# The density across crystals of space group Pmm2: looking for a given value

This section searches 9 crystals of space group Pmm2 for one with a density of 4.65 g/cm³. A deviation of 0.30 g/cm³ is allowed. Each candidate is calculated separately with PBE in VASP 6.6.1. The mean atomic mass is already known for every candidate. It is listed in the table below.

| candidate | mean atomic mass (u) |
|---|---|
| ZrCrCu6 | 65.6 |
| Si7Ge | 33.7 |
| Ca2ZrSnO6 | 38.6 |
| Sc2Ga2SbAsP2 | 61.0 |
| NiIrSi2 | 76.8 |
| Zr3HfS8 | 59.1 |
| Ta2V3Mo3 | 100.3 |
| Cu12Sn3Sb | 77.5 |
| CaMgAsCl | 43.7 |

The choice of candidate follows earlier results. For crystals of space group Pmm2, the mean atomic mass and the density mostly rise together.

1. For the first run, I chose ZrCrCu6. Its calculated density is 7.94 g/cm³.
2. This result is too high. So the next candidate should have a lower mean atomic mass. I chose CaMgAsCl, with a mean atomic mass of 43.7 u. It gives 2.93 g/cm³.
3. A straight line through the last two results puts the target at a mean atomic mass of about 51.2 u. Of the remaining candidates, Zr3HfS8 comes nearest, with 59.1 u. It gives 4.73 g/cm³.

This crystal meets the target. No further candidates need to be checked.